The question for this part of the work was which of 13 crystals that contain antimony reaches a maximum zone-centre phonon frequency without LO shift of 647 cm⁻¹, within 20 cm⁻¹. We answered it with MACE-MPA-0 calculations in MACE 0.3.16, one candidate after another.

Previous calculations provide the mean nearest-neighbour distance for all candidates, which are summarised in the table that follows.

| candidate | structure | mean nearest-neighbour distance (Å) |
|---|---|---|
| AlIn3SbP3 | R3m | 2.512 |
| LaSb3O8 | Cm | 2.030 |
| AuPd2SnSb | P3m1 | 2.730 |
| CrAlCoSb | P2_1 | 2.522 |
| ScPdSb | half-Heusler | 2.757 |
| AlGaSbP | Pm | 2.449 |
| LaSbO3 | P2_1/m | 2.120 |
| TiAlIn2SbAs3 | Cm | 2.576 |
| Al2Ni6BiSb | Pmm2 | 2.418 |
| AlSb | wurtzite | 2.688 |
| Al2In4Sb3P3 | P3m1 | 2.593 |
| Al5Sb2As2P | Cm | 2.478 |
| Sb3Te4 | P6_3/m | 2.993 |

Since earlier work on crystals that contain antimony found that a larger mean nearest-neighbour distance usually accompanies a lower maximum zone-centre phonon frequency without LO shift, the candidates were chosen with this in mind.

For LaSb3O8, the first candidate, the maximum zone-centre phonon frequency without LO shift turned out to be 777 cm⁻¹.

That was higher than wanted, so the search continued with LaSbO3, which has a larger mean nearest-neighbour distance at 2.120 Å. Its result was 636 cm⁻¹.

The search therefore stopped with this crystal as the one being looked for.